### Search over biaxial strain in the (001) plane for a target strain normal to the plane of LiCl (rock salt)

The task was to determine at which biaxial strain in the (001) plane LiCl (rock salt) has a strain normal to the plane of 1.2 % to within 0.1 %. I answered it with r2SCAN+D3(BJ) runs in VASP 6.6.1. My runs are restricted to a fixed set of settings, namely -2, -1, +1 and +2 %.

At −1 %, the first result was 0.6 %. At this point the result is too low. I know that a crystal that is stretched in a plane usually gets thinner across it, so the next setting to try is −2 %. It gave 1.2 %. The result lies within the tolerance of the target, so no further runs are needed.